**Finding the thickness of a film with (10-10) faces that gives GaSb (wurtzite) the wanted ionisation energy**

Goal: the thickness of a film with (10-10) faces that brings the ionisation energy of GaSb (wurtzite) to 4.55 eV, within 0.02 eV. Each run is a calculation with PBE in VASP 6.6.1. For reference, the settings that can be run are 3.8, 7.6, 11.4 and 15.2 Å. Values in between cannot be computed directly.

Starting at 11.4 Å, the calculation gives 4.49 eV.
Too low so far. Since a single run gives no direction, a second one follows at 15.2 Å, with 4.45 eV.
That moved away from the target. Going the other way, to 7.6 Å, gives 4.56 eV.
With this result inside the tolerance, the search is complete after three runs.